## Matching a desired formation energy among crystals that contain sulfur

Calculations with PBEsol in VASP 6.6.1, one candidate at a time, are used to find which of 9 crystals that contain sulfur has a formation energy of −0.181 eV/atom, allowing 0.030 eV/atom.

The following table gives the known mean atomic mass for every candidate.

```
candidate    structure  mean atomic mass (u)
Ta2CS             Amm2                 101.5
Li2GePbS4          I-4                  52.7
Cd3Hg2SeS4         R3m                  94.6
CdAg2PbTeS3         Cm                  94.9
TaNbS5            P2/m                  62.0
Zn2GaAgS4       Pmn2_1                  54.6
Mg3ZnSe2S2        P3m1                  45.0
Hg4TeSe2S        P-42m                 140.0
MgZn3S4             Pm                  43.6
```

In earlier calculations on crystals that contain sulfur, a higher mean atomic mass has mostly been accompanied by a higher formation energy, which gives the search a sensible direction.

The calculation begins with Cd3Hg2SeS4 and returns −0.435 eV/atom.

That is too low, so the next candidate should have a higher mean atomic mass: Ta2CS, with 101.5 u. It gives −0.326 eV/atom.

The result falls short, which calls for a crystal with a higher mean atomic mass. The choice falls on Hg4TeSe2S, at 140.0 u, and the calculation gives −0.165 eV/atom.

With that, the target of −0.181 eV/atom is met within the tolerance, and the search has found its crystal after three runs.